## Tuning Sc2AlIn3N6 (Amm2) to a target uniaxial stress by way of the strain along [010] under uniaxial stress

Goal: find the strain along [010] under uniaxial stress at which the uniaxial stress of Sc2AlIn3N6 (Amm2) reaches -3.91 GPa, within 0.70 GPa. Calculations with PBEsol in VASP 6.6.1 answer this. Possible settings: -3, -1.5, +1.5 and +3 % only.

Starting at -3 %: -7.88 GPa.
More stretching needs more tensile stress. With the current value too low, that points to -1.5 %, which gives -3.66 GPa.
Close enough to -3.91 GPa, and the search stops here.
Exactly -3.91 GPa would need about -1.59 %, interpolated between the runs.